Question: at which pressure does the lattice parameter c of VHI (P6_3/mmc) reach 7.017 Å, within 0.020 Å? Calculations with PBE in VASP are used to find out. The available settings are 0, 2, 4 and 8 GPa, and no others can be run.

First run at 0 GPa: 7.146 Å. Current value too high. As pressure usually shortens the lattice parameters, 2 GPa is the setting to try now. It gives 7.030 Å. That is within the tolerance of the target, so the search stops here.